The question is at which biaxial strain in the (0001) plane the minimum direct gap of In2AsP (P3m1) reaches 0.949 eV, within 0.007 eV, and B3PW91 calculations in PySCF are used to find it. These calculations start from structures that had already been relaxed with r2SCAN. The choice is restricted to -1, 0, +1 and +2 %, since those are the only settings at which runs can be made.

A first calculation at -1 % comes out at 1.030 eV. The first run used the setting at the very end of the range, and its result was too high, so the search continued with the settings on the only side left, beginning with +1 %. It gave 0.951 eV. That meets the target within the tolerance, so we can stop here.